### Search of crystals that contain lead for a wanted minimum direct gap

To find a crystal among 11 crystals that contain lead with a minimum direct gap of 0.6 eV (within 0.1 eV), I calculated candidates one at a time using rSCAN in VASP. From earlier calculations, the mean nearest-neighbour distance of each candidate is already known:

| candidate | structure | mean nearest-neighbour distance (Å) |
|---|---|---|
| Hf2SnPb3O9 | Amm2 | 2.1004 |
| CdPbS2 | P3m1 | 2.6154 |
| HfTiPb2O6 | Pmm2 | 2.0366 |
| TiSnPb2O6 | P4/mmm | 2.1313 |
| ZrSnPb2O6 | P4mm | 2.1285 |
| HfSnPb2O6 | P4mm | 2.1300 |
| PbTe | P6_3/mmc | 3.1791 |
| Sn4Pb2Se3S3 | Pm | 2.7769 |
| Sn4PbTe5 | I4/mmm | 3.1769 |
| TiSnPb2O6 | I4mm | 2.0723 |
| LiRePb2O6 | Fm-3m | 2.0871 |

The choice is guided by a trend seen in earlier results for crystals that contain lead: a larger mean nearest-neighbour distance mostly goes with a smaller minimum direct gap.

I began with Sn4PbTe5 and got a minimum direct gap of 0.3 eV.

With the last result too low, Sn4Pb2Se3S3 follows (mean nearest-neighbour distance 2.7769 Å, which is smaller), and it gives 0.7 eV.

It falls within the tolerance, so the crystal has been found.